Here the task is to find which pressure gives CaPd2 (cubic Laves) a lattice parameter a of 7.640 Å, within 0.010 Å, and MACE-MPA-0 calculations in MACE do the work. Now, runs can be done at 0, 4, 8 and 12 GPa, but not at any other setting.

We start at 0 GPa, which gives 7.754 Å.

What we have so far is too high. Physics helps here: pressure usually shortens the lattice parameters. Following that, the next setting is 4 GPa, and it gives 7.641 Å. This lands close enough to 7.640 Å, so we are done after two runs.